The target is a pressure of -9.5 GPa for C (diamond), within 0.6 GPa, and the setting to find is the volume per atom. The runs used HSE06 in the unnamed code. Runs are possible only at 5.404, 5.445, 5.571, 5.641, 5.672 and 5.694 Å³.

Starting at 5.445 Å³ gives 11.2 GPa.
The value so far is too high. Since a smaller volume means a higher pressure, the next run was 5.641 Å³, which gave -5.7 GPa.
A linear estimate through the last two runs gives about 5.685 Å³. 5.694 Å³ is the nearest setting there, with -9.8 GPa.
The result is within the tolerance. The search is finished after three runs.

The table lists every run from the steps above, in order.

```
volume per atom (Å³)  pressure (GPa)
5.445                           11.2
5.641                           -5.7
5.694                           -9.8
```